Selecting from crystals that contain gold by volume per atom

Using PET-OMat-S in UPET, the volume per atom is calculated for candidates from 12 crystals that contain gold in turn until one lies within 0.30 Å³ of 13.89 Å³. The mean atomic mass is already known for every candidate and is listed below.

| candidate | structure | mean atomic mass (u) |
|---|---|---|
| NiAuSn2 | P-6m2 | 123.3 |
| Li4CuAuSb2 | R3m | 66.5 |
| Au2O3 | Fdd2 | 88.4 |
| Au5Pt3 | P4mm | 196.3 |
| Al4AgAu2Pt | P2_1 | 100.6 |
| InAu | NiAs type | 155.9 |
| AuSb2 | Pa-3 | 146.8 |
| Au3Pb | Fm-3m | 199.5 |
| Au3PdSn4 | P2/m | 146.5 |
| In2Ni2AgAu | P-6m2 | 108.6 |
| TiAu | CsCl type | 122.4 |
| Nb3Au | Pm-3n | 118.9 |

Earlier results for crystals that contain gold show that those with a higher mean atomic mass mostly have a larger volume per atom. This guides the choice of the next candidate.

The search starts with In2Ni2AgAu, which gives 17.04 Å³. To bring the value down, Au2O3 is calculated next, with a lower mean atomic mass of 88.4 u. It yields 13.84 Å³. The value falls inside the tolerance. This is the crystal the search was for.